Using CHGNet 0.3.0 in the chgnet package, we determine at which biaxial strain in the (001) plane the strain normal to the plane of Zr3PbO4F6 (Fm-3m) comes to -1.8 %, within 0.2 %. The data set covers the settings -1.5, -0.75, +0.75 and +1.5 % and no others.

We begin at -0.75 %, where the calculation gives 0.9 %. The value so far is too high. Since a crystal that is stretched in a plane usually gets thinner across it, the next setting to try is +0.75 %, which gives -0.9 %. Drawing a straight line through the last two points gives about +1.50 % for the target. The nearest setting we can use is +1.5 %. It gives -1.8 %. This meets the target within the tolerance, and the search stops after three runs.